**Searching crystals that contain tellurium for a chosen Debye temperature**

Here is our question. Which of 13 crystals that contain tellurium has a Debye temperature of 286.9 K, within 5.0 K? We calculate the Debye temperature for one candidate at a time, using PET-MAD-S 1.6 in UPET 0.3.1.

We already know the mean atomic mass of each candidate. They are shown in the table below.

| candidate | structure | mean atomic mass (u) |
|---|---|---|
| AlCuTe2 | R3m | 86 |
| Sn5PbTe6 | C2/m | 131 |
| MgTe | rock salt | 76 |
| CdSnTeS | P4/mmm | 98 |
| Cd5Te4Se | I-4 | 115 |
| K6HgTe4 | P6_3mc | 86 |
| Mg4TeSe2S | I-42m | 52 |
| Sc8TeSe7 | C2/m | 65 |
| GeSnTeSe | Cm | 99 |
| Pb5Te4S | I4/mmm | 158 |
| Pb5Te4Se | C2/m | 163 |
| Mg4TeSeS2 | P3m1 | 46 |
| Sn2Pb4TeSe2S3 | Cm | 121 |

The mean atomic mass is a good guide here. For crystals that contain tellurium, earlier results show that a higher mean atomic mass mostly means a lower Debye temperature. We choose candidates with this in mind. We start with Sn2Pb4TeSe2S3. The calculation gives 174.6 K. This falls short of the target. Next we look for a lower mean atomic mass. We take Sc8TeSe7, whose mean atomic mass is 65 u. It yields 366.9 K. The value lies above the target. The next candidate should have a higher mean atomic mass. Cd5Te4Se has 115 u, and it gives 156.8 K. The value lies below the target. The next candidate should have a lower mean atomic mass. MgTe has 76 u, and it gives 284.6 K. This is the crystal we were looking for. The search stops here.